The share of Si replaced by Al required for a prescribed lattice parameter b in HfTi7Si8 (Pm)

At which share of Si replaced by Al does HfTi7Si8 (Pm) attain a lattice parameter b of 3.6096 Å within 0.0020 Å? I address this question with PET-MAD-S 1.6 in UPET 0.3.1. Only the settings 0, 3.12, 6.25 and 12.5 % could be computed, so the answer has to be chosen from among them.

The initial run at 12.5 % gives a value of 3.6511 Å.

I began at an extreme of the setting range and obtained a value above the target. That left settings on one side only, and I continued with 6.25 %, which yielded 3.6333 Å.

The last step went in the right direction but not far enough, so I continue to 3.12 %. This gives 3.6220 Å.

The change was in the right direction yet too small. I move further, to 0 %, and obtain 3.6109 Å.

I reach the target at 0 % with 3.6109 Å, after four runs in total.